# How the strain along [100] under uniaxial stress must be set to reach the wanted volume per atom in FeAgO2 (Cmcm)

The volume per atom of FeAgO2 (Cmcm) is to be brought to 12.752 Å³, within 0.010 Å³, by choosing the strain along [100] under uniaxial stress. Each run is a PBE calculation in VASP. The runs are restricted to 0, +1, +2 and +3 %, and no other settings are available.

Starting at 0 %, the calculation gives 12.619 Å³.

The value so far is too low. Since stretching a crystal usually gives it more volume, the next setting to try is +1 %, which gives 12.686 Å³.

A straight line through the last two runs reaches the target at about +2.0 %. The nearest available setting is +2 %, which gives 12.752 Å³.

The target of 12.752 Å³ is met at +2 % (12.752 Å³), after three runs.